Reaching a target band gap in SiC (zinc blende) by adjusting the thickness of a hydrogen-capped film with (110) faces

For SiC (zinc blende), the aim is a band gap of 2.987 eV, within 0.030 eV. The thickness of a hydrogen-capped film with (110) faces is varied, and each setting is calculated with HSE06@PBE in GPAW. Before these calculations, all structures had been relaxed with PBE. No settings other than 6.2, 7.7, 9.3 and 10.8 Å can be run.

The first setting tried is 7.7 Å. It gives 3.042 eV.

This value is too high. One run does not show which way to move, so a second run is made at 9.3 Å. It gives 2.973 eV. This lies within the tolerance of the target, and the search ends.